## Biaxial strain in the (100) plane needed to reach a target mean nearest-neighbour distance for CsRbSn2Br6 (P4/mmm)

Sought here is the biaxial strain in the (100) plane that gives CsRbSn2Br6 (P4/mmm) a mean nearest-neighbour distance of 3.192 Å within 0.001 Å. The values come from PBE in VASP 6.6.1. At settings other than 0, +1, +2 and +3 %, no runs can be done.

First run: 0 %, giving 3.180 Å. It is known that stretching a crystal usually moves its atoms apart. With the current value too low, that points to +2 %, and the run there gives 3.200 Å. Following a straight line through the last two runs leads to about +1.2 %. At +1 %, nearest to that, the result is 3.192 Å. The target of 3.192 Å is met within the tolerance, and the search is complete after three runs.

Each run named in the text is listed here, earliest first.

\begin{tabular}{lr}
\hline
strain (\%) & mean nearest-neighbour distance (Å) \\
\hline
0 & 3.180 \\
2 & 3.200 \\
1 & 3.192 \\
\hline
\end{tabular}